We calculate the mean nearest-neighbour distance of NbAs (I4_1md) with HSEsol in the unnamed plane-wave code at several values of the strain along [110] under uniaxial stress until it equals 2.5680 Å within 0.0020 Å. Runs are possible only at -2.25, -1.5, -0.75 and 0 %.

A first run at 0 % yields 2.5897 Å. The value is too high. Since stretching a crystal usually moves its atoms apart, the next setting is -1.5 %, which gives 2.5694 Å. This is within the tolerance of the target, so the search ends.